**Screening crystals that contain gallium for a target shear modulus**

To find which of 16 crystals that contain gallium has a shear modulus of 39.91 GPa within 0.60 GPa, I calculated the shear modulus for one candidate at a time with GFN1-xTB in tblite 0.8.0. The volume per atom of every candidate is available from previous calculations, listed below.

| candidate | structure | volume per atom (Å³) |
|---|---|---|
| AlGa2In2As4P | Cm | 23.7 |
| Al3Ga4As7 | C2 | 23.0 |
| Al2Ga3InP6 | Pm | 22.5 |
| Al2GaAsP2 | Imm2 | 21.8 |
| Ga7As3P4 | R3m | 23.1 |
| Sc2Ga5InN8 | P-42m | 11.9 |
| Ga4InAs4P | I-4 | 23.9 |
| AlGa2In3P6 | P31m | 23.9 |
| AlGaInAs3 | Cm | 23.5 |
| Al5Ga3As4P4 | Cm | 23.4 |
| Al2Ga3As3P2 | Cm | 22.6 |
| Ga3BiN4 | Pm | 14.4 |
| Al3Ga2InAs3P3 | Cm | 22.6 |
| AlGaInAs3 | Cc | 23.5 |
| Al6GaP7 | R3m | 21.6 |
| Al2Ga3InAs5P | Cm | 23.2 |

Earlier results for crystals that contain gallium show that those with a larger volume per atom mostly have a lower shear modulus. That is a useful guide when choosing the next candidate.

I started with Al2Ga3As3P2, which gives 33.00 GPa.

Too low. A smaller volume per atom should help, so Al6GaP7 is next, with a volume per atom of 21.6 Å³, and it gives 37.96 GPa.

That is too low, so the next candidate should have a smaller volume per atom: Ga3BiN4, with 14.4 Å³. It gives 27.87 GPa.

The result for Ga3BiN4 moved away from the target. The volume per atom is a guide here, not the whole story. To bring the value up, the next candidate needs a smaller volume per atom. That is Sc2Ga5InN8, with 11.9 Å³, which gives 40.26 GPa.

So this crystal is the one, found after four runs.